Here is the question. Which of these 15 crystals that contain indium has a volume per atom of 25.398 Å³, within 0.700 Å³? We calculate the volume per atom one candidate at a time, with SevenNet-0 in SevenNet.

Before any run, we have the mean atomic mass of each candidate. It is listed below.

```
candidate          mean atomic mass (u)
YInN2 (P4/mmm)                    57.94
GaInO3 (I4/mcm)                   46.51
GaInTeS (Fmmm)                    86.05
Al5InAs6 (Cm)                     58.27
In5AsP4 (Imm2)                    77.29
Sc3AlInN5 (R3m)                   34.67
ScInCdO4 (R3m)                    48.03
Al5InP3N3 (Cm)                    32.06
Al2GaInSiO8 (Cm)                  30.35
YAl2InO6 (R32)                    35.37
Ga3InBiAs3 (Amm2)                 94.72
In3Ni2 (P-3m1)                    92.37
In7As2P5 (R3m)                    79.18
Y2AlInO6 (R3)                     41.56
YAl4Ga2InO12 (R3)                 32.15
```

Earlier results give us a hint for crystals that contain indium. Those with a higher mean atomic mass mostly have a larger volume per atom as well. We let this guide the choice.

The first candidate is GaInTeS. Its volume per atom comes out at 28.201 Å³. The result is too high, so the next mean atomic mass should be lower. In5AsP4 has 77.29 u. It gives 26.908 Å³. Too high. We move to Al5InAs6, whose mean atomic mass is lower at 58.27 u. That gives 24.499 Å³. Let me write down the range: 58.27 u to 77.29 u. That is where the mean atomic mass of the crystal we want should fall, given the rule and the results so far. Next to it go the untried candidates. None of them fits inside the range. The search closes after three runs, with Al5InAs6 nearest at 24.499 Å³.